Which pressure brings MnGaNi2 (I4/mmm) to the target lattice parameter c?

Using PBEsol in VASP, we look for the pressure at which MnGaNi2 (I4/mmm) has a lattice parameter c of 6.66 Å, give or take 0.01 Å. The settings we can compute are limited to 0, 5, 10 and 15 GPa.

Our first run is at 5 GPa and gives 6.62 Å. With the value too low at this point, the physics helps: pressure usually shortens the lattice parameters. Following that, the next setting is 0 GPa, which gave 6.66 Å. This meets the target of 6.66 Å within the tolerance, so no further runs are needed.